Finding the biaxial strain in the (010) plane at which Hf2TiMoSi2 (P2_1/m) reaches a wanted strain normal to the plane

Using GPAW 26.7.0 with PBE, we search for the biaxial strain in the (010) plane at which the strain normal to the plane of Hf2TiMoSi2 (P2_1/m) equals -2.7 %, allowing 0.3 %. Runs can be performed at -2.4, -1.2, +1.2 and +2.4 %, but not at any intermediate setting.

At -1.2 %, the first result is 1.3 %.

The result so far is too high. Since a crystal that is stretched in a plane usually gets thinner across it, we move to +2.4 %, which gives -2.7 %.

The result falls within the tolerance, and no further runs are needed.